Finding the strain along [0001] under uniaxial stress that gives VWCN (R3m) a target transverse strain

For VWCN (R3m), I need the strain along [0001] under uniaxial stress that brings the transverse strain to 0.91 %, within 0.10 %. The runs use SevenNet-0 in SevenNet 0.13.0. Only -2, -1, +1 and +2 % can be computed, so I stay with those.

I begin with +2 % and get -1.06 %.
The value so far is too low. Since a crystal that is stretched in one direction usually shrinks across it, I moved to -1 %, which gave 0.44 %.
The last two points, joined by a straight line, put the target near -1.9 %. Closest available: -2 %. It gives 0.92 %.
That meets the target of 0.91 %, and I end the search.